For Si4Ge11Sn (Pm), the task is to find the biaxial strain in the (010) plane at which the density comes to 4.60 g/cm³, give or take 0.01 g/cm³. The runs were done with MACE-MPA-0 in MACE. Keep in mind that we can only run the calculations at -1, 0, +1 and +2 %, so the answer has to be one of those settings.

A first run at 0 % gives 4.58 g/cm³. The current result is too low, and stretching a crystal usually lowers its density. Putting those two together, the next setting to try was -1 %. It gave 4.64 g/cm³. The search ends without a match. The target of 4.60 g/cm³ falls between the results for the neighbouring settings -1 % and 0 %, and both miss it by more than the tolerance. 0 % comes closest, with 4.58 g/cm³. Interpolating linearly, the target would be reached at roughly -0.3 %.